Crystals with the cubic Laves structure: a search by net spin moment per atom

Task: among 9 crystals with the cubic Laves structure, find one with a net spin moment per atom of 1.084 μB, within 0.030 μB. Each candidate is calculated in turn with PBE in CP2K 2026.2. The structures come from an earlier relaxation with PBEsol.

Each candidate has a known density of states near the Fermi level from earlier calculations. See the table.

| candidate | DOS within 0.2 eV of the Fermi level (states/eV per atom) |
|---|---|
| YFe2 | 1.1 |
| LuFe2 | 0.9 |
| LuMn2 | 1.4 |
| ZrFe2 | 0.7 |
| LuCo2 | 1.0 |
| TaCo2 | 1.3 |
| ScFe2 | 0.7 |
| HfFe2 | 0.6 |
| MgRu2 | 1.3 |

We choose by density of states near the Fermi level. For crystals with the cubic Laves structure, a higher density of states near the Fermi level has mostly gone with a smaller net spin moment per atom. Start with LuMn2. The result is 0.000 μB. The result is below the target. We pick a crystal with a lower density of states near the Fermi level. This is HfFe2, at 0.6 states/eV per atom. It gives 1.082 μB. This is the crystal we were looking for.